The biaxial strain in the (001) plane at which the band gap of SiGeSn2O8 (Pm) reaches 1.015 eV, within 0.009 eV, is determined from calculations with PBEsol in Quantum ESPRESSO. The structures used here were obtained from a previous relaxation with PBE. Runs are possible at 0, +0.5, +1 and +1.5 % only, and no other settings were considered.

The initial run is performed at 0 % and gives 1.137 eV. A value that was too high was obtained at the extreme setting used first, so that only one side of the range was left to be searched. The calculation with +0.5 % gave 1.077 eV. A straight line through the last two results reaches the target at about +1.02 %. The nearest available setting, +1 %, gives 1.020 eV. The result therefore agrees with the target of 1.015 eV within the tolerance, so no further runs were made. In total, three runs were required.